We looked for the biaxial strain in the (001) plane that brings the density of TiSnPb2O6 (Fm-3m) to 8.96 g/cm³, with a tolerance of 0.01 g/cm³, using PBEsol in the unnamed plane-wave code. Our choice was restricted to the settings we could actually run, which were -2.25, -1.5, -0.75 and 0 %.

The run at −2.25 % comes out at 9.05 g/cm³. Since stretching a crystal usually lowers its density and our value was too high, it made sense to try −1.5 % next. That run gave 8.97 g/cm³. This meets the target of 8.96 g/cm³ within the tolerance, which ends the search.